At which biaxial strain in the (0001) plane does CuAuSn2 (R3) reach a density of 9.78 g/cm³, within 0.02 g/cm³? r2SCAN calculations in VASP answer this. Runs can be made at -1, 0, +1 and +2 % only.

The run at 0 % comes out at 9.91 g/cm³. Stretching a crystal usually lowers its density. With the value too high, the search moves to +1 %, which gives 9.77 g/cm³.

The result is close enough to 9.78 g/cm³, so the search is complete after two runs. Between the runs, an interpolation puts exactly 9.78 g/cm³ at about +0.93 %.